Search among films with (11-20) faces that contain nitrogen for a target electron affinity

Which of 14 films with (11-20) faces that contain nitrogen has an electron affinity of 3.28 eV, within 0.09 eV? I calculated the electron affinity with HSE06@PBE in GPAW, one candidate at a time. I had relaxed the crystal structures with PBE before these calculations.

Earlier calculations give the band gap of all candidates, as listed below.

| candidate | crystal structure | film | band gap (eV) |
|---|---|---|---|
| Al2GaInN4(11-20) | P3m1 | 4.9 Å | 2.079 |
| CaCN2(11-20) | R-3m | 3.7 Å | 4.590 |
| InAlN2(11-20) | P3m1 | 6.7 Å | 2.073 |
| B2PN(11-20) | P3m1 | 7.2 Å | 1.883 |
| AlN(11-20) | wurtzite | 9.4 Å | 4.226 |
| Al2Ga2SbP2N(11-20) | – | 8 Å, N at the surface | 2.002 |
| Al2InN3(11-20) | P3m1 | 8.1 Å | 2.135 |
| AlGaIn2N4(11-20) | P3m1 | 5.1 Å | 1.545 |
| Ca2NF(11-20) | R-3m | 7.1 Å | 1.799 |
| AlBN2(11-20) | R3m | 8.6 Å | 3.817 |
| Li4IN(11-20) | R-3m | 3.9 Å | 2.392 |
| MgSiN2(11-20) | P3m1 | 4.7 Å | 2.773 |
| ZnSiN2(11-20) | R3m | 9.2 Å | 2.462 |
| Al5B5P2N8(11-20) | – | 7 Å, P at the surface | 2.782 |

For films with (11-20) faces that contain nitrogen, earlier results indicate that a larger band gap mostly goes with a smaller value of electron affinity, and I chose the candidates with this in mind.

A first run for ZnSiN2(11-20) gives 3.95 eV.

Too high, so I looked for a larger band gap and took MgSiN2(11-20) (2.773 eV). The result is 3.28 eV.

I therefore take this crystal as the answer to the search, after two runs in total.